This search looked for the biaxial strain in the (001) plane that brought the mean nearest-neighbour distance of ScAlN2 (P-4m2) to 1.9798 Å, within 0.0009 Å, using PBE calculations in CP2K 2026.2. Runs were possible only at -2.4, -1.6, -0.8 and 0 %.

The first calculation was done at −1.6 % and gave 1.9729 Å.

The value so far was too low. Since stretching a crystal usually moves its atoms apart, the next run used 0 %, which gave 1.9824 Å.

The straight line through the two latest points met the target at about −0.44 %. At −0.8 %, the nearest available setting, the result was 1.9778 Å.

Since −0.8 % and 0 % are neighbouring settings and their results enclosed 1.9798 Å, no further runs were possible. Neither was within the tolerance. The closest value, 1.9778 Å, came from −0.8 %, and a straight line between the two results reached the target at about −0.45 %.